We searched for the thickness of a film with (11-20) faces that brings the minimum direct gap of Zn2SeS (P3m1) to 2.458 eV within 0.040 eV, using PBE in VASP 6.6.1. We can run at 3.9, 5.9, 7.9 and 9.9 Å and at no other setting.

Starting at 7.9 Å, we obtain 2.340 eV. The value is too low. With only one point, the direction is unclear, so we try 3.9 Å, which gives 2.905 eV. With the target between the values at 3.9 Å and 7.9 Å, a run at 5.9 Å follows, giving 2.461 eV. That is within tolerance, so no further run is needed. The search took three runs.